The task is to find which of 11 crystals of space group P4mm that contain platinum has a net spin moment per atom of 0.72 μB, within 0.04 μB. We calculate the net spin moment per atom for one candidate at a time with PBEsol in SIESTA 5.4.2. The table below lists the density of states near the Fermi level of each candidate, taken from earlier calculations.

```
candidate	DOS within 0.2 eV of the Fermi level (states/eV per atom)
Co2NiPt	1.16
Fe2Ni3Pt3	0.85
MnFeCoPt	0.72
Fe2Co3Pt3	0.80
MnNi3PdPt3	1.27
MnFeNi3Pt3	0.76
Fe3NiPt	0.78
Fe2Pd3Pt3	0.97
MnCoNi3Pt3	1.24
Co3Cu3Pt2	0.87
MnCoPtRu	1.14
```

The choice is guided by what earlier results show for crystals of space group P4mm that contain platinum: where the density of states near the Fermi level is higher, the net spin moment per atom is mostly smaller.

Our first candidate, Fe2Ni3Pt3, gives a net spin moment per atom of 1.16 μB. That is too high, so we move to a crystal with a higher density of states near the Fermi level: MnCoPtRu, at 1.14 states/eV per atom. It gives 1.07 μB. Too high. We pick MnNi3PdPt3, whose density of states near the Fermi level is higher at 1.27 states/eV per atom, and obtain 0.71 μB. This crystal meets the target of 0.72 μB within the tolerance, so we stop after three runs.